We determine the biaxial strain in the (10-10) plane at which the volume per atom of HfMoN2 (P-6m2) reaches 10.804 Å³ within 0.010 Å³, using PET-MAD-S 1.6 calculations in UPET 0.3.1. Runs are available at -2.25, -1.5, -0.75 and 0 % and at no intermediate values.

We start at 0 % and obtain 10.946 Å³. Because stretching a crystal usually gives it more volume, a result that is too high points to −0.75 % as the next setting. This run gives 10.877 Å³.

Linear estimation from the last two points suggests about −1.54 %, so −1.5 % is run next, yielding 10.802 Å³. This lies within the tolerance of the target, so the search ends after three runs.